The question here is at which biaxial strain in the (010) plane the in-plane stress of MgZnO2 (Pmmn) reaches -8.385 GPa, within 0.700 GPa. We answer it with rigid-ion Morse calculations in LAMMPS. The list of possible settings is short: -2, -1, +1 and +2 %. Nothing outside that list can be run.

At +2 %, our first calculation comes out at 5.803 GPa. The result is too high. It helps to recall that more stretching needs more tensile stress. Following that, we try -1 %, which gives -3.667 GPa. A straight line through the two most recent points crosses the target at about -2.5 %. Running at the nearest setting, -2 %, gives -7.910 GPa. That is within the tolerance of the target, so the search ends here.